I want to find, among 11 crystals that contain germanium, one with a minimum direct gap of 4.061 eV, within 0.200 eV. I compute the candidates one after another with PW91 in GPAW. For the structures, I used those obtained earlier by relaxation with PBE. The table lists the known mean atomic mass of each candidate.

```
candidate     structure  mean atomic mass (u)
GePbTeS            Pmmn                 109.9
Hf2SiGeO8           I-4                  48.8
SiGeO4           C222_1                  27.5
SiGeSn2O8           I-4                  38.8
Ge2TeS               Pm                  76.2
SiGe               C2/c                  50.4
Si5GeN8              Pm                  23.2
CsGeI2Cl           Pmmm                  99.0
Hf2SiGeO8           R3m                  48.8
BaSr2MgGe2O8      P-3m1                  43.6
SiGeO4            P-6m2                  27.5
```

In earlier results for crystals that contain germanium, the ones with a higher mean atomic mass have mostly shown a smaller minimum direct gap. This guides which candidate I try next. For the first candidate, SiGeSn2O8, the result is 1.314 eV. Since the result falls short of the target, I choose Si5GeN8, with a lower mean atomic mass of 23.2 u. It yields 4.101 eV. The result is close enough to 4.061 eV, so this crystal is my answer.